A target electron affinity of 2.46 eV, with a tolerance of 0.03 eV, is set for AlBN2 (P3m1). The required thickness of a film with (11-20) faces is located by calculations with PBEsol+D3(BJ) in GPAW 26.7.0. Before these calculations, the structures were relaxed with r2SCAN. Only the settings 4.3, 5.7, 7.1 and 8.6 Å are available for runs.

The first run, at 8.6 Å, gives 2.40 eV. The first run was made at one end of the available settings, and its value was too low. Only settings on one side remain, so 5.7 Å was run next. It gave 2.71 eV. The target lies between the results at 5.7 Å and 8.6 Å, so 7.1 Å is run next. It gives 2.47 eV. The result is close enough to 2.46 eV, so the search is ended. In total, three runs were made.